Using SevenNet-l3i5 in SevenNet, the formation energy is calculated for one candidate after another, in order to find which of 9 crystals that contain mercury reaches −1.12 eV/atom within 0.10 eV/atom. The table below lists the mean nearest-neighbour distance of each candidate, as obtained in earlier calculations.

| candidate | mean nearest-neighbour distance (Å) |
|---|---|
| Cs2HgPBr6 (P4/mmm) | 2.93 |
| Li12Ag3Hg (Pm-3m) | 2.79 |
| Mg3HgF8 (C2/m) | 2.04 |
| AlAuHgO4 (R3m) | 2.04 |
| Na2HgO2 (I4/mmm) | 2.16 |
| Ni6HgSn (R-3m) | 2.54 |
| Ta6HgSn (Pm-3) | 2.73 |
| MgCd2Hg3O6 (Cm) | 2.16 |
| MgHgF4 (Cmmm) | 2.08 |

Among crystals that contain mercury, a larger mean nearest-neighbour distance has in earlier results mostly gone with a higher formation energy, and the search is guided accordingly. The first candidate is Mg3HgF8, whose formation energy comes out as −3.01 eV/atom. The result lies below the target. The next choice is therefore Ta6HgSn, whose mean nearest-neighbour distance of 2.73 Å is larger. Its result is 0.07 eV/atom. The last two results, joined by a straight line, point to a mean nearest-neighbour distance of about 2.46 Å. The nearest candidate left is Ni6HgSn (2.54 Å), which gives 0.04 eV/atom. To lower the result, the search moves to a smaller mean nearest-neighbour distance: Na2HgO2, with 2.16 Å, gives −1.07 eV/atom. The search is thus complete: this crystal meets the requirement within the tolerance.